**Finding the strain along [001] under uniaxial stress that gives TiSi3O8 (P-4m2) the wanted minimum direct gap**

Here's a search for the strain along [001] under uniaxial stress at which TiSi3O8 (P-4m2) has a minimum direct gap of 4.788 eV (tolerance 0.007 eV). All runs are r2SCAN, done in VASP 6.6.1. Only -1, 0, +1 and +2 % are available as settings for the runs, so intermediate values can't be checked directly.

First run: 0 %, giving 4.803 eV. That's too high, and from one run there's no telling which way to go, so the second run is at -1 %. It gives 4.834 eV. Since the step went the wrong way, I tried +1 % on the other side instead, which gives 4.767 eV. No setting hits the target here. 0 % and +1 % are neighbours, and 4.788 eV lies between their results, but neither lands within the tolerance. The closest is 0 %, with 4.803 eV. A straight line between the two results reaches 4.788 eV at about +0.4 %.